Calculations with LDA in ABINIT are used to find which of 11 crystals of four elements has a band gap of 0.5 eV. Candidates are taken one by one, and a deviation of up to 0.1 eV is accepted. Earlier calculations give the formation energy for each candidate, as listed below.

| candidate | structure | formation energy (eV/atom) |
|---|---|---|
| SrTi2PbO6 | Fm-3m | -3.11 |
| ScAl2InO6 | R3 | -3.15 |
| Ba2ZrSnO6 | P4/mmm | -3.13 |
| SrZr2PbO6 | Fm-3m | -3.17 |
| BaSrCu4O4 | I-4m2 | -1.54 |
| ZrHf2TiO8 | P-42m | -3.82 |
| SrCaHf2O6 | P4/mmm | -3.70 |
| NaTaSeS | P-6m2 | -1.19 |
| Sr2NbAlO6 | Fm-3m | -3.43 |
| NaLiTa2O6 | Cmmm | -2.99 |
| AlAgC2O6 | R-3 | -1.86 |

Earlier results for crystals of four elements show that those with a higher formation energy mostly have a smaller band gap. This guides the choice of the next candidate.

The search starts with ScAl2InO6, which gives 3.6 eV.

That is too high, so the next candidate has a higher formation energy: NaTaSeS, with -1.19 eV/atom. It gives 0.5 eV.

This is the crystal the search was aiming for.